This search runs through 12 crystals of space group Pnma that contain oxygen to find a minimum direct gap of 3.0 eV, allowing 0.1 eV. Calculations with r2SCAN in VASP 6.6.1 are done for one crystal at a time. The table gives the known mean atomic mass for every candidate.

| candidate | mean atomic mass (u) |
|---|---|
| LiTaO3 | 47.18 |
| GaPO4 | 27.45 |
| MgGeO2 | 32.23 |
| K2ZrO3 | 36.24 |
| Ca2SiO4 | 24.61 |
| KTaO3 | 53.61 |
| Li3NbO4 | 22.22 |
| CaCO3 | 20.02 |
| Mg2SiO4 | 20.10 |
| Al2SiO5 | 20.26 |
| NaTaO3 | 50.39 |
| LuGaO3 | 58.54 |

In earlier results for crystals of space group Pnma that contain oxygen, the mean atomic mass and the minimum direct gap mostly move in opposite directions: a higher mean atomic mass comes with a smaller minimum direct gap. The search uses this.

The calculation for CaCO3, the first candidate, yields 5.4 eV. The result exceeds the target. The next candidate should have a higher mean atomic mass, and LiTaO3, at 47.18 u, is chosen. It yields 3.2 eV. A straight line through the two most recent points reaches the target at a mean atomic mass of roughly 49.65 u. The nearest candidate left is NaTaO3, at 50.39 u, and its result is 2.7 eV. No crystal was found. The mean atomic mass sought lies between 47.18 u and 50.39 u, according to the results obtained and the rule that directed the search. There is no untried candidate within these bounds. Of the crystals computed in three runs, LiTaO3 came closest, with 3.2 eV.